I searched for the strain along [001] under uniaxial stress at which the mean nearest-neighbour distance of BaO2 (I4/mmm) is 1.879 Å, give or take 0.002 Å, using MACE-MPA-0 in MACE. Runs are possible at -0.75, 0, +0.75 and +1.5 % and at no setting in between.

At 0 %, the first result was 1.890 Å.

With the current value too high, and given that stretching a crystal usually moves its atoms apart, the sensible next step was -0.75 %. It produced 1.880 Å.

This lands close enough to the target of 1.879 Å, and the search ended after two runs.